This search aims to find the biaxial strain in the (0001) plane at which MgSiO3 (R-3) attains a band gap of 8.36 eV, to within 0.06 eV, using HSE06+D3(BJ)-ATM calculations in the unnamed plane-wave code. All structures had previously been relaxed with PBEsol, a different method from the one used for the properties. Runs were possible at -1.5, 0, +1.5 and +3 % and at no other settings, which limits the question to these points.

Starting at 0 %, the calculation returns 8.02 eV. That value falls short of the target, but one run alone does not tell which way to move, so we add a run at −1.5 %, which gives 8.37 eV. The value is therefore acceptable, and the search concludes after two runs in total. Between the calculated points, a value of exactly 8.36 eV would correspond to about −1.46 %.